Selection of crystals of space group Cm by band gap

The search looked for a band gap of 2.42 eV, within 0.10 eV, among 9 crystals of space group Cm. Each candidate was calculated in turn in VASP 6.6.1 at the r2SCAN level. The crystal structures had been relaxed with PBEsol before these calculations. For all candidates, the mean atomic mass was known beforehand:

| candidate | mean atomic mass (u) |
|---|---|
| Ga2AsN | 57 |
| Si3PbC4 | 42 |
| ZrHf2Pb3O9 | 81 |
| AlGaIn4N6 | 53 |
| Si3SnC4 | 31 |
| Y2Al3BN6 | 29 |
| PtTeS | 118 |
| Al4InBN6 | 26 |
| Si3GeC4 | 26 |

For crystals of space group Cm, earlier results indicated that the band gap was mostly smaller where the mean atomic mass was higher. This rule guided the search.

1. The calculation for Ga2AsN, the starting candidate, gave 0.00 eV.
2. Since the value fell short of the target, the next candidate was Al4InBN6, with a lower mean atomic mass of 26 u. Its result was 3.02 eV.
3. Drawing a straight line through the previous two results pointed to a mean atomic mass of about 32 u. Among those left, Si3SnC4 (31 u) was closest. Its result was 2.33 eV.

This crystal matched the target of 2.42 eV, and the search was ended after three runs.